Calculations with r2SCAN in GPAW were used to find the biaxial strain in the (0001) plane that brings the volume per atom of SiGe3 (P3m1) to 22.4 Å³ within 0.1 Å³. Calculations are available only at -1.5, -0.75, 0, +0.75 and +1.5 %.

The first run, at 0 %, gives 22.1 Å³.

Because stretching a crystal usually gives it more volume and the present value is too low, setting +0.75 % was taken next. It gave 22.4 Å³. This is within the tolerance, and the search ends after two runs.